The question is which of 11 crystals of four elements has a transverse speed of sound of 2.455 km/s, to within 0.080 km/s. The transverse speed of sound is calculated for one candidate at a time with SevenNet-0 in SevenNet. For guidance, the known mean atomic mass of each candidate:

```
candidate,structure,mean atomic mass (u)
Sr3ZrRuO7,I4mm,47.3
K2NbSbO6,P4/mmm,38.9
VNiMo2Si2,Pmma,59.6
VCo2NiSi2,Pmc2_1,47.3
BaCaZr2O6,Fm-3m,45.6
MnFe2NiPt2,P4/mmm,102.6
Mg2Zn3CdO6,Cm,37.8
Fe2RuBiO6,R3,51.8
CaCuAuSn2,P1,107.6
GaCdCuS3,Cm,57.0
Li2NbBiO6,R-3,41.2
```

For crystals of four elements, earlier data show a lower transverse speed of sound mostly accompanying a higher mean atomic mass. That trend informs which candidate comes next.

1. First up is BaCaZr2O6, which gives 4.134 km/s.
2. Too high. Moving to a higher mean atomic mass, we try MnFe2NiPt2 (102.6 u), which gives 2.203 km/s.
3. Too low. Moving to a lower mean atomic mass, we try VNiMo2Si2 (59.6 u), which gives 2.764 km/s.

Search ended with nothing in range. To reach 2.455 km/s, the crystal would need a mean atomic mass somewhere between 59.6 u and 102.6 u, judging by the results so far and the rule we have followed. No untried candidate falls there. Best result: 2.203 km/s, for MnFe2NiPt2.